Target: a transverse speed of sound of 2.4 km/s ± 0.1 km/s. Candidates: 10 crystals of two elements. Method: PBEsol+D3, GPAW 26.7.0, one candidate per run.

Values of mean nearest-neighbour distance from earlier calculations are given for all candidates in the table below.

| candidate | structure | mean nearest-neighbour distance (Å) |
|---|---|---|
| GaAs | zinc blende | 2.450 |
| GaP | zinc blende | 2.363 |
| BaS | rock salt | 3.156 |
| InN | zinc blende | 2.147 |
| BeSe | wurtzite | 2.210 |
| BeSe | rock salt | 2.422 |
| GeC | zinc blende | 1.979 |
| SiC | zinc blende | 1.886 |
| BeSe | zinc blende | 2.211 |
| SnC | zinc blende | 2.169 |

Within crystals of two elements, the mean nearest-neighbour distance and the transverse speed of sound have so far tended to move in opposite directions, those with a larger mean nearest-neighbour distance mostly having a lower transverse speed of sound. This informs the selection.

The first candidate is GaP, and its transverse speed of sound comes out at 3.5 km/s. Too high. Moving to a larger mean nearest-neighbour distance, the search takes GaAs, whose mean nearest-neighbour distance is 2.450 Å, and obtains 2.8 km/s. The result exceeds the target. The next candidate therefore has a larger mean nearest-neighbour distance: BaS (3.156 Å), which gives 2.4 km/s. The result matches the target of 2.4 km/s, so this crystal is the one looked for, found after three runs.